This section searches 11 point defects in crystals that contain carbon for one with a maximum gap near the Fermi level of 0.774 eV to within 0.090 eV, calculating the maximum gap near the Fermi level of each candidate in turn with PBEsol in Quantum ESPRESSO 7.5. The candidates and their distance to the site's neighbours, taken from earlier calculations:

```
candidate,crystal structure,defect,mean distance to neighbours (Å)
ZrSiC2,R3m,25% Sb,2.1512
SnC,zinc blende,"Ge-doped, cell of 32 atoms",2.4694
BeSiCO,Pmm2,"N-doped, cell of 32 atoms",1.7588
SiC,P6_3mc,16.7% N,1.8715
Si4SnC5,Cm,"N-doped, cell of 30 atoms",1.8288
C,P6_3/mmc,"P-doped, cell of 48 atoms",1.7116
NiCO3,R-3c,"Cu-doped, cell of 40 atoms",2.0947
Si4GeC5,P3m1,"Sb-doped, cell of 40 atoms",2.0585
TiC,zinc blende,"N-doped, cell of 32 atoms",1.9968
GeC,zinc blende,"P-doped, cell of 32 atoms",1.8322
NaAlH2CO5,Imma,"N-doped, cell of 40 atoms",1.3021
```

Among point defects in crystals that contain carbon, a larger distance to the site's neighbours mostly goes with a smaller maximum gap near the Fermi level, according to earlier results. The choice of the next candidate follows this trend. The first candidate is P-doped C. Its maximum gap near the Fermi level comes out as 2.544 eV. The result is too high. ZrSiC2 with 25% Sb, with a larger distance to the site's neighbours of 2.1512 Å, follows and gives 0.336 eV. From the last two results, a linear estimate places the target at a distance to the site's neighbours of about 2.0640 Å. The candidate nearest to this is Sb-doped Si4GeC5, with a distance to the site's neighbours of 2.0585 Å. It gives 1.539 eV. The straight line through the two latest results reaches the target near a distance to the site's neighbours of 2.1174 Å. The nearest candidate left is Cu-doped NiCO3, at 2.0947 Å, which gives 0.822 eV. This crystal satisfies the tolerance for the target value 0.774 eV, which ends the search after four runs.